Screening crystals of space group Pmc2_1 for a chosen minimum direct gap

Among 10 crystals of space group Pmc2_1, one with a minimum direct gap of 5.264 eV is sought. The tolerance is 0.100 eV. Candidates are calculated one after another with r2SCAN in VASP. These calculations start from structures relaxed with PBE.

The candidates and their known mean atomic mass are listed below.

| candidate | mean atomic mass (u) |
|---|---|
| MgHf2ZnO6 | 54.3 |
| TiSiO4 | 23.3 |
| ZrSiO4 | 30.6 |
| AlGaPN | 35.4 |
| GaAlN2 | 31.2 |
| MgZnSi2O6 | 24.2 |
| HfWO5 | 63.2 |
| CaF2 | 26.0 |
| TiWO5 | 44.5 |
| LaNbO4 | 49.3 |

Among crystals of space group Pmc2_1, a higher mean atomic mass mostly goes with a smaller minimum direct gap. The search uses this to pick candidates.

Candidate 1 is HfWO5, with a minimum direct gap of 2.830 eV. The value is below the target. The next candidate should have a lower mean atomic mass. TiWO5 has 44.5 u, and it gives 2.638 eV. The result for TiWO5 departs from the expected trend. The mean atomic mass does not account for everything. Further candidates follow. To bring the value up, the next candidate should have a lower mean atomic mass. The choice is MgZnSi2O6, at 24.2 u, which gives 5.186 eV. The result matches the target of 5.264 eV within the tolerance. The search ends with this crystal.